We search 10 crystals that contain sulfur for a minimum direct gap of 0.747 eV, allowing 0.100 eV either way. One candidate at a time, the minimum direct gap is calculated with HSE06 in VASP. All calculations start from crystal structures relaxed with r2SCAN.

The mean atomic mass of the candidates is already available and is listed here.

<table>
<tr><th>candidate</th><th>structure</th><th>mean atomic mass (u)</th></tr>
<tr><td>GaAgHg2Se3S</td><td>Cm</td><td>105.97</td></tr>
<tr><td>HfBeAg2S4</td><td>I-42m</td><td>66.44</td></tr>
<tr><td>Zn3Pb3Te5S</td><td>P3m1</td><td>123.98</td></tr>
<tr><td>Zn2SeS</td><td>P3m1</td><td>60.45</td></tr>
<tr><td>ZnS</td><td>rock salt</td><td>48.72</td></tr>
<tr><td>K3AsS4</td><td>I-42m</td><td>40.06</td></tr>
<tr><td>LaCuS2</td><td>R-3m</td><td>66.64</td></tr>
<tr><td>SrPtS2O</td><td>Cmcm</td><td>72.56</td></tr>
<tr><td>AgSbS2</td><td>R3m</td><td>73.44</td></tr>
<tr><td>GaInAu2S4</td><td>I-42m</td><td>88.34</td></tr>
</table>

For crystals that contain sulfur, earlier results point to an opposite trend: a higher mean atomic mass mostly means a smaller minimum direct gap. That trend guides our choice.

We begin with Zn2SeS, which gives 2.646 eV. We are too high, which points to a crystal with a higher mean atomic mass. With 105.97 u, GaAgHg2Se3S fits, and it gives 0.748 eV. This is the crystal we were looking for.